Determination of the biaxial strain in the (0001) plane at which GaAlP2 (P3m1) attains a prescribed volume per atom

The biaxial strain in the (0001) plane at which the volume per atom of GaAlP2 (P3m1) attains 19.7 Å³, to within 0.1 Å³, is to be determined. For this purpose, calculations are carried out with PBEsol using Quantum ESPRESSO. The settings open to calculation are restricted to -2, -1, 0, +1 and +2 %.

The first run, at 0 %, gives 20.3 Å³. Because the current result is too high and stretching a crystal usually gives it more volume, the search proceeds to -1 %. The value found there is 20.0 Å³.

If the last two runs are joined by a straight line, the target is reached at about -2.0 %. The nearest setting that can be used is -2 %, where the value is 19.7 Å³. The deviation from the target of 19.7 Å³ is within the tolerance, so the search stops here, after three runs in all.